The task is to find, among 9 crystals that contain copper, one with a density of 9.1 g/cm³ to within 0.2 g/cm³. I run CHGNet 0.3.0 in the chgnet package for one candidate after another.

The candidates and their known mean atomic mass are as follows.

| candidate | structure | mean atomic mass (u) |
|---|---|---|
| NiCu3Ag2Sn2 | Amm2 | 88 |
| Ti3NiCu2S8 | R-3m | 42 |
| Al3Cu | C2/m | 36 |
| Cu2P2O7 | C2/m | 27 |
| CuO | P4_2/mmc | 40 |
| Cu3TeS3Cl | R3m | 56 |
| LaCu5 | P6/mmm | 76 |
| AlCuAg | P3m1 | 66 |
| NiCu | P-3m1 | 61 |

Earlier results for crystals that contain copper show that those with a higher mean atomic mass mostly have a higher density. I use this to choose the next candidate.

For LaCu5, the first candidate, the density comes out as 8.0 g/cm³.

Below the target. A crystal with a higher mean atomic mass comes next, NiCu3Ag2Sn2 with 88 u, giving 9.1 g/cm³.

The result lies within the tolerance, so this crystal is the one sought.